### Exercise: screening crystals of space group P4/mmm that contain silver for a target elastic constant C44

Exercise: search 10 crystals of space group P4/mmm that contain silver for an elastic constant C44 of 84 GPa. The tolerance is 3 GPa. We calculate one candidate at a time with PBEsol in the unnamed code. Before starting, we collect the mean nearest-neighbour distance of each candidate. These results come from earlier calculations and appear in the table below.

| candidate | mean nearest-neighbour distance (Å) |
|---|---|
| AgRu3 | 2.643 |
| Al3Ag | 2.820 |
| Co2AgMo | 2.572 |
| TiCo6AgC2 | 2.009 |
| Cu5Ag | 2.517 |
| AgRh3 | 2.653 |
| TiAg3 | 2.820 |
| TaCo2Ag | 2.593 |
| AgPd | 2.784 |
| Ag2PtIr | 2.707 |

We can use a trend found in earlier results for crystals of space group P4/mmm that contain silver. In these crystals, the elastic constant C44 is mostly lower where the mean nearest-neighbour distance is larger. That guides our choice.

Step 1: calculate Al3Ag. The result is 40 GPa.

Too low. Next comes Cu5Ag, with a smaller mean nearest-neighbour distance of 2.517 Å. It yields 83 GPa.

The tolerance is met. We have found the crystal after two runs.